At which biaxial strain in its plane does the band gap of Hf2TeSeS2 (single layer) come to 1.02 eV, within 0.01 eV? We answer this with calculations using rSCAN in GPAW 26.7.0. We take the crystal structures as relaxed with r2SCAN and do not relax them again. Runs are possible only at 0, +0.5, +1 and +1.5 %, and the search therefore stays within this set.

We begin with a run at 0 %. It gives 0.91 eV.
The first run uses the outermost setting and returns a value that is too low, so every remaining candidate lies on one side of it. The next run uses +1 % and gives 1.02 eV.
This lies within the tolerance, and the search ends after two runs.